**Pressure required for a target volume per atom in Zr3Si3N8 (C2)**

At which pressure does the volume per atom of Zr3Si3N8 (C2) come to 11.0 Å³, within 0.1 Å³? Calculations with PET-OMAD-S+D3(BJ) in UPET are used to answer this. Results can be obtained for 0, 4, 8 and 12 GPa, and for no setting in between or beyond.

The search begins at 0 GPa, which gives 11.5 Å³. The value so far is too high. Since pressure lowers the volume per atom, the next setting is 4 GPa, which gives 11.3 Å³. The previous step did not go far enough, so 12 GPa is tried next, with the result 10.7 Å³. A straight line through the last two runs reaches the target at about 8.0 GPa. The nearest available setting is 8 GPa, which gives 11.0 Å³. The result lies close enough to the target of 11.0 Å³, so no further run is needed.